I tried to identify which of 14 bismuth-doped crystals has a substitution energy matching 3.2 eV within 0.1 eV. For this I ran PBEsol calculations in GPAW, one candidate at a time.

I started from earlier calculations of the change in volume per atom, which I collected for all candidates in this table:

```json
[
  {"candidate": "InSb", "crystal structure": "zinc blende", "defect": "Bi-doped, cell of 32 atoms", "change in volume (%)": 0.6},
  {"candidate": "Cu2ZnSnS4", "crystal structure": "I-42m", "defect": "Bi-doped, cell of 32 atoms", "change in volume (%)": 1.4},
  {"candidate": "Li5TiP3", "crystal structure": "C2/c", "defect": "Bi-doped, cell of 36 atoms", "change in volume (%)": 3.6},
  {"candidate": "SrGaGeH", "crystal structure": "P3m1", "defect": "Bi-doped, cell of 36 atoms", "change in volume (%)": 0.4},
  {"candidate": "ZnTe", "crystal structure": "zinc blende", "defect": "Bi-doped, cell of 32 atoms", "change in volume (%)": 0.3},
  {"candidate": "ZnS", "crystal structure": "P6_3mc", "defect": "Bi-doped, cell of 32 atoms", "change in volume (%)": 3.6},
  {"candidate": "Cd3Hg2Te3Se2", "crystal structure": "R3m", "defect": "Bi-doped, cell of 30 atoms", "change in volume (%)": 0.3},
  {"candidate": "SiSnC2", "crystal structure": "P3m1", "defect": "Bi-doped, cell of 36 atoms", "change in volume (%)": 1.0},
  {"candidate": "Cd2SnO4", "crystal structure": "Pbam", "defect": "Bi-doped, cell of 28 atoms", "change in volume (%)": 2.3},
  {"candidate": "Pb4Se3S", "crystal structure": "R-3m", "defect": "Bi-doped, cell of 32 atoms", "change in volume (%)": 0.6},
  {"candidate": "Sn2TeSe", "crystal structure": "R-3m", "defect": "Bi-doped, cell of 28 atoms", "change in volume (%)": 0.3},
  {"candidate": "RuSb2", "crystal structure": "Pnnm", "defect": "Bi-doped, cell of 24 atoms", "change in volume (%)": 0.7},
  {"candidate": "Zr3Tl", "crystal structure": "Pm-3n", "defect": "Bi-doped, cell of 32 atoms", "change in volume (%)": 0.3},
  {"candidate": "Si3Ge2SnC2", "crystal structure": "R3m", "defect": "Bi-doped, cell of 32 atoms", "change in volume (%)": 1.9}
]
```

Earlier results for bismuth-doped crystals show that those with a larger change in volume per atom mostly have a higher substitution energy. I used this to guide my choice.

1. My first calculation was for Bi-doped Si3Ge2SnC2, with a result of 1.9 eV.
2. Because the result was too low, I looked for a larger change in volume per atom and chose Bi-doped Li5TiP3 at 3.6 %. I got 3.2 eV.

I took this crystal as the answer, having made two runs.